## Search among crystals that contain oxygen for a prescribed maximum zone-centre phonon frequency without LO shift

Calculations with MACE-MPA-0 in MACE 0.3.16 were performed for one candidate at a time, to identify which of 10 crystals that contain oxygen has a maximum zone-centre phonon frequency without LO shift of 836 cm⁻¹ within 10 cm⁻¹. The candidates and their mean nearest-neighbour distances, as obtained in earlier calculations, are as follows.

```
candidate      structure  mean nearest-neighbour distance (Å)
InAg5SbO6           P312                               2.1535
Cu2SiGeO6             R3                               1.8639
ScNO4           I4_1/amd                               1.5171
La3Al2CoO9        P4/mmm                               2.0694
MgZr2PbO6         P4/mmm                               2.2361
Y2TiSiO7              Cm                               1.8187
Mg4ZnO5           I4/mmm                               2.1243
MgCu4O5             R-3m                               2.1153
Ba2TaIrO6         P4/mmm                               2.1875
CeSeO       half-Heusler                               2.7549
```

For crystals that contain oxygen, earlier results indicate that the maximum zone-centre phonon frequency without LO shift tends to be lower when the mean nearest-neighbour distance is larger. This was used to select the next candidate.

The search starts with Cu2SiGeO6, which gives 661 cm⁻¹.

This is below the target, so a crystal with a smaller mean nearest-neighbour distance was chosen next: ScNO4, whose mean nearest-neighbour distance is 1.5171 Å. It gives 836 cm⁻¹.

This crystal meets the criterion, and the search stops here.